Finding the share of Mg replaced by Zn that sets the volume per atom of NaMgAs (P4/nmm)

Which share of Mg replaced by Zn brings the volume per atom of NaMgAs (P4/nmm) to 22.70 Å³? We accept results within 0.10 Å³. Each run is done with VASP at the PBEsol level. Runs can be done at 0, 25, 50, 75 and 100 % and nowhere else. Any answer has to come from one of these settings.

Run 1 is at 75 % and gives 20.57 Å³. Too low so far. We do not yet know which way to move, so we test 100 %. This gives 19.95 Å³. That step moved away from the target. Going the other way, we try 50 %. This gives 21.14 Å³. Not far enough yet. Continuing in the same direction, we try 25 %. This gives 21.98 Å³. From a linear estimate, the target lies at about 4 %. We pick 0 %, the nearest available setting, and get 22.75 Å³. Result: 0 % gives 22.75 Å³, which meets the target.